At which biaxial strain in the (110) plane does the strain normal to the plane of Ba2Hf3PbO9 (P4/mmm) come to 1.1 %, within 0.1 %? This is determined from PBE calculations carried out in VASP 6.6.1. Only the settings -1.5, -0.75, +0.75 and +1.5 % are accessible to the calculations.

The first run, at -0.75 %, gives 0.5 %. The current value is too low. It is known that a crystal that is stretched in a plane usually gets thinner across it. The search therefore moves to -1.5 %, which yields 1.0 %. The target, 1.1 %, is thus reached within the tolerance after two runs.